We want the pressure at which YCu (CsCl type) has a mean nearest-neighbour distance of 2.961 Å, to within 0.002 Å. To find it we run SevenNet-0 in SevenNet at several settings. Runs are possible only at 0, 1, 2, 3 and 4 GPa.

At 0 GPa the result is 3.012 Å. Our last value was too high, and since pressure usually brings the atoms closer together, we know where to look next. The run at 2 GPa gives 2.986 Å. Drawing a straight line through the last two points puts the target near 3.9 GPa. So we go to 4 GPa, which gives 2.962 Å. This is within the tolerance, and the search is complete after three runs.